Using CP2K and PBE+D3, we sought the pressure at which the mean nearest-neighbour distance of ZnPb3S4 (R-3m) comes to 2.8283 Å, with a tolerance of 0.0010 Å. The possible settings are 0, 0.5, 1 and 2 GPa, and no others.

A first calculation at 0 GPa yields 2.8354 Å. So far the result is too high, and pressure usually brings the atoms closer together. The search therefore moves to 1 GPa, with 2.8202 Å.

A linear estimate from the last two runs puts the target at about 0.47 GPa, so we run the closest setting, 0.5 GPa, and get 2.8277 Å. That is within tolerance, so no further run is needed. The search took three runs.